**The pressure at which HfW3Mo2N6 (C2/m) attains a chosen lattice parameter b**

For HfW3Mo2N6 (C2/m), we searched for the pressure that brings the lattice parameter b to 2.8417 Å, allowing a deviation of 0.0010 Å, using LDA as implemented in SIESTA 5.4.2. Runs are available at 0, 2, 4 and 6 GPa and at no other settings.

The first run, at 0 GPa, gives 2.8541 Å. The value so far is too high. Since pressure usually shortens the lattice parameters, the next run moved to 4 GPa, which gave 2.8436 Å. The result moved toward the target without reaching it, so the next run goes further, to 6 GPa. It yields 2.8384 Å. No available setting meets the tolerance. The target of 2.8417 Å lies between the results for the neighbouring settings 4 GPa and 6 GPa, but neither is close enough. The nearer of the two is 4 GPa, at 2.8436 Å, and a straight line between the two results reaches the target at about 4.7 GPa.

The table below lists all of the runs described above, in the order in which they were carried out.

```json
[
  {"pressure (GPa)": 0, "b (Å)": 2.8541},
  {"pressure (GPa)": 4, "b (Å)": 2.8436},
  {"pressure (GPa)": 6, "b (Å)": 2.8384}
]
```